Among 9 crystals with the antifluorite structure, which one has a longitudinal speed of sound of 4.66 km/s to within 0.20 km/s? I find out by calculating candidates one by one with PBE, in SIESTA. I list the mean nearest-neighbour distance of each candidate as found in earlier calculations.

```
candidate  mean nearest-neighbour distance (Å)
Zn2Pt                                     2.58
K2O                                       2.79
Mg2Sn                                     2.96
Na2O                                      2.44
Co2P                                      2.24
Cd2Pt                                     2.79
In2Pt                                     2.82
Li2O                                      2.03
Ga2Pt                                     2.61
```

I choose candidates with the help of earlier results for crystals with the antifluorite structure: in these, the mean nearest-neighbour distance and the longitudinal speed of sound mostly move in opposite directions, so a larger mean nearest-neighbour distance points to a lower longitudinal speed of sound.

Li2O comes first and gives 9.13 km/s. Too high. I therefore pick K2O, whose mean nearest-neighbour distance is larger at 2.79 Å, and obtain 4.81 km/s. So this is the crystal the search was meant to find.